Using TPSS in VASP 6.6.1, we searched among 9 crystals that contain aluminium for one whose minimum direct gap is 1.94 eV, allowing a deviation of 0.06 eV, and calculated the candidates one by one. For each of the candidates, the mean nearest-neighbour distance is available from previous calculations, as shown below.

| candidate | mean nearest-neighbour distance (Å) |
|---|---|
| Al3AsP2 (Imm2) | 2.391 |
| Al2Ga3N5 (I-4m2) | 1.924 |
| Al3GaOs2 (C2) | 2.585 |
| GaAlN2 (P4/nmm) | 2.039 |
| Al4CO4 (Cmc2_1) | 1.810 |
| AlAs (wurtzite) | 2.469 |
| Al5As4P (Cm) | 2.435 |
| GaAlP2 (P-4m2) | 2.374 |
| AlGa2SbAs2 (I-4m2) | 2.518 |

Earlier results for crystals that contain aluminium show that those with a larger mean nearest-neighbour distance mostly have a smaller minimum direct gap, and this was used to guide the choice of candidates.

1. The search opened with Al2Ga3N5, which gave 2.43 eV.
2. With the value above the target, we moved to GaAlN2, whose mean nearest-neighbour distance of 2.039 Å is larger, and found 2.32 eV.
3. A linear estimate from the latest two points places the target at a mean nearest-neighbour distance of about 2.436 Å, and Al5As4P, whose mean nearest-neighbour distance of 2.435 Å is closest among those left, gave 1.98 eV.

This is the crystal that was sought, so the search ended here after three runs.